## Picking one of the crystals that contain hafnium by its formation energy

The task is to find which of 12 crystals that contain hafnium reaches a formation energy of -2.43 eV/atom ±0.09 eV/atom. Candidates are run one by one with PBE in VASP. The mean nearest-neighbour distance of every candidate is already known from previous calculations:

| candidate | mean nearest-neighbour distance (Å) |
|---|---|
| HfTiGe2 (Pmn2_1) | 2.642 |
| ZrHf2MoC4 (C2/m) | 2.263 |
| HfVO4 (P-4m2) | 1.981 |
| Zr3HfN4 (P-3m1) | 2.287 |
| ZrHfTi2S8 (P2) | 2.393 |
| HfTi3Si4 (Pm) | 2.513 |
| ZrHfSn2O8 (Cmm2) | 2.093 |
| HfNF (P-1) | 2.069 |
| HfVCo2Si2 (Pmc2_1) | 2.383 |
| BaHf2SnO6 (I-42m) | 2.222 |
| ZrHfNb2N4 (Pmmm) | 2.234 |
| HfNiPb5 (P4/mmm) | 3.014 |

Earlier results for crystals that contain hafnium show that a larger mean nearest-neighbour distance mostly goes with a higher formation energy, which guides the choice here. First candidate ZrHf2MoC4, result -0.73 eV/atom. Above the target. A smaller mean nearest-neighbour distance is tried with HfVO4 (1.981 Å), which gives -2.76 eV/atom. Linear estimate: the target sits at a mean nearest-neighbour distance near 2.027 Å. Of the remaining candidates, HfNF (2.069 Å) is closest, giving -2.49 eV/atom. This crystal fits, so the search stops.